Finding the pressure that gives AlB2As3 (P-6m2) a chosen density

The question is at which pressure the density of AlB2As3 (P-6m2) reaches 4.414 g/cm³, within 0.009 g/cm³. Calculations with PBE+D3(BJ) in VASP 6.6.1 are used to answer it. The accessible settings are limited to 0, 0.5, 1 and 2 GPa.

A first run at 0 GPa gives 4.314 g/cm³.

Because pressure raises the density, the search can respond to a value that is too low in a definite way. It continues with 1 GPa. That run gives 4.412 g/cm³. This meets the target of 4.414 g/cm³ within the tolerance. Two runs were needed in total.